# Screening films that contain lithium by ionisation energy

Which of the 8 films that contain lithium reaches an ionisation energy of 5.7 eV, within 0.1 eV, follows from calculations with PBEsol in SIESTA, run for one candidate at a time. A separate method, PBE, supplies the relaxed crystal structures used here.

Earlier calculations provide the band gap of every candidate. The table shows these values.

```
candidate         crystal structure    film  band gap (eV)
Li2ZrO3(010)                   C2/c  13.6 Å           2.79
LiAgF2(100)                  Pmn2_1   6.3 Å           1.77
LiBC(11-20)                P6_3/mmc   5.5 Å           0.76
KLi2PS4(100)                  I-42m  13.0 Å           2.46
LiTaO3(0001)                    R-3  14.5 Å           4.40
Rb2LiFeF6(11-20)              P-3m1  12.1 Å           0.93
Li2TaNbO6(11-20)                R-3   7.8 Å           2.59
LiP5(100)                    Pna2_1  10.5 Å           0.58
```

Among films that contain lithium, a larger band gap mostly goes with a higher ionisation energy, according to earlier results. The search uses this to choose candidates.

The first result, for LiBC(11-20), is 4.1 eV. Too low. A candidate with a larger band gap follows, namely Li2TaNbO6(11-20) at 2.59 eV, and yields 6.8 eV. The last two results, joined by a straight line, point to a band gap of about 1.84 eV. LiAgF2(100) (1.77 eV) lies nearest and gives 6.3 eV. A straight line through the last two results puts the target at a band gap of about 0.79 eV. Among the remaining candidates, Rb2LiFeF6(11-20) comes nearest (0.93 eV) and gives 5.7 eV. This crystal is the one the search looks for, so the search stops here.